Take 8 crystals of three elements. We look for a density of 2.547 g/cm³, with a tolerance of 0.200 g/cm³. We calculate one crystal after another with PBEsol in VASP. For each candidate, the mean atomic mass is already known. Here it is:

```
candidate	structure	mean atomic mass (u)
CaSiP2	I-42d	32.5
CoNi3Si8	Cmmm	38.3
Ca3AsBr3	Pm-3m	62.1
YTi3N4	Pm-3m	36.1
Zr4WC5	R-3m	60.9
Fe6NiAg	P-6m2	62.7
ScNbO4	P2_1/c	33.6
TiMoSi	P-62m	57.3
```

We can lean on earlier results for crystals of three elements. In those, the density is mostly higher where the mean atomic mass is higher. So we pick candidates with that in mind.

Take Zr4WC5 first. It gives 8.323 g/cm³. That is too high. So we want a crystal whose mean atomic mass is lower. We take CaSiP2, with a mean atomic mass of 32.5 u. It gives 2.577 g/cm³. This meets 2.547 g/cm³ within the tolerance. So the search has found its crystal.